Finding the biaxial strain in the (111) plane at which TaC (rock salt) has the required mean nearest-neighbour distance

At which biaxial strain in the (111) plane does the mean nearest-neighbour distance of TaC (rock salt) reach 2.211 Å, within 0.002 Å? This is answered with LAK calculations in VASP 6.6.1. Calculations can be carried out only at the following settings: -3.6, -2.4, -1.2 and 0 %.

A first run at 0 % yields 2.246 Å. At this stage the value is too high. Given that stretching a crystal usually moves its atoms apart, -1.2 % is the setting to try next, and it gives 2.235 Å. Using a straight line through the last two runs, the estimate is about -3.8 %. The nearest setting, -3.6 %, yields 2.212 Å. With 2.212 Å, the run at -3.6 % meets the target. In total, three runs were made.